Target for Ag (C2/m): density of 9.839 g/cm³, tolerance 0.010 g/cm³. The setting varied is biaxial strain in the (001) plane. Calculations use rVV10 in VASP. Runs are possible only at -2.4, -1.2, 0, +1.2 and +2.4 %.

At 0 % the result is 9.871 g/cm³. Current result: too high. Because stretching a crystal usually lowers its density, +2.4 % is the setting to try next. The run gives 9.776 g/cm³. The last two runs put the target at about +0.8 % on a straight line. The closest setting, +1.2 %, gives 9.818 g/cm³. The search ends without a match. The target of 9.839 g/cm³ falls between the results for 0 % and +1.2 %, two neighbouring settings, and both miss the tolerance. +1.2 % comes closest, with 9.818 g/cm³. Linear interpolation puts the target near +0.7 %.